Which biaxial strain in the (0001) plane gives Sn3N4 (P6_3/m) a density of 5.72 g/cm³, within 0.01 g/cm³? Runs with PBEsol in the unnamed plane-wave code settle it. The search is limited to 0, +1, +2 and +3 %, as runs at other settings are not possible.

At 0 % the result is 5.90 g/cm³.

+2 % comes next, because stretching a crystal usually lowers its density and the value so far is too high. It gives 5.73 g/cm³. That result is close enough to 5.72 g/cm³. The search stops after two runs.